The question is which of 12 crystals of space group Imm2 has a volume per atom of 13.09 Å³, within 0.30 Å³. Candidates were calculated one after another with PBEsol using the unnamed plane-wave code. Each candidate's mean atomic mass, known beforehand, is shown below.

| candidate | mean atomic mass (u) |
|---|---|
| Nb2CN | 52.96 |
| Nb2CS | 57.47 |
| HfMoAs2 | 106.07 |
| Si2SnPbC2 | 67.68 |
| Zr3Ge3N8 | 43.12 |
| ScGa2InO6 | 39.52 |
| SrHfAl2O6 | 41.61 |
| LiTi2O4 | 23.81 |
| HfTaVC3 | 74.40 |
| W4Si7Ge | 83.72 |
| BaSrZr2O6 | 50.34 |
| AlB2PN2 | 17.93 |

Earlier results for crystals of space group Imm2 show that those with a higher mean atomic mass mostly have a larger volume per atom. This relation was used to guide the choice of candidates. The calculation for LiTi2O4, taken first, gave 9.79 Å³. This result is too low, so a candidate with a higher mean atomic mass was taken next: Nb2CS, with a mean atomic mass of 57.47 u. It gave 13.19 Å³. The result matches the target of 13.09 Å³, and the search among the crystals was ended.